Target: mean nearest-neighbour distance of Ta2AsP (Imm2) equal to 2.5397 Å, tolerance 0.0020 Å. Variable: biaxial strain in the (001) plane. Method: MACE-MPA-0. Program: MACE 0.3.16. Runs are available only at the following settings: -3, -2, -1 and 0 %.

The initial calculation at 0 % yields 2.5438 Å. As stretching a crystal usually moves its atoms apart, a value that is too high indicates on which side to continue. The next run uses -2 % and yields 2.5234 Å.

A setting between -2 % and 0 % is required, so the next run is at -1 %. The value obtained is 2.5332 Å. -1 % and 0 % are neighbouring settings, and the target of 2.5397 Å lies between their results. Neither result is within the tolerance. The closer one is obtained with 0 %: 2.5438 Å. Linear interpolation between the two results reaches the target at about -0.4 %.